Aim: find the pressure at which Ta2CoRu (P4/mmm) has a lattice parameter c of 6.20 Å (tolerance 0.01 Å). Method: PBEsol, run in VASP 6.6.1. Only 0, 4, 8 and 12 GPa can be run, and nothing else is available.

Starting at 0 GPa gives 6.26 Å. The result is too high, and pressure usually shortens the lattice parameters. Moved to 8 GPa accordingly, which gives 6.20 Å. This is close enough to 6.20 Å, so the search ends here, after two runs.